At which pressure does the lattice parameter a of TiCo2Mo2Si3 (Cmcm) come to 3.4574 Å, within 0.0010 Å? We answer this with r2SCAN+rVV10 calculations in the unnamed code. Runs are available at 0, 2, 4 and 6 GPa and at no other setting.

Our first run uses 0 GPa and returns 3.4750 Å. It is known that pressure usually shortens the lattice parameters. As the present result is too high, the search continues with 4 GPa and finds 3.4572 Å. This is within the tolerance, so the search ends. An interpolation between the runs places exactly 3.4574 Å at about 3.96 GPa.